Target: a lattice parameter b of 2.7763 Å for AgAu2Pt3 (Amm2), within 0.0007 Å. Setting varied: share of Pt replaced by Pd. Method: PBEsol in VASP. Keep in mind that the calculations are available at 0, 33.3, 66.7 and 100 % and at no other settings.

Starting at 100 %, we obtain 2.7861 Å. Starting from an extreme setting, the first result was too high. Settings on that side are exhausted by definition, so we move inward to 66.7 %. The result there is 2.7791 Å. Since the last step moved toward the target without reaching it, we go further, to 0 %, and obtain 2.7718 Å. Drawing a straight line through the last two results, the target falls at about 41 %. The nearest setting we can use is 33.3 %. It gives 2.7760 Å. That meets the target within the tolerance, which ends the search after four runs.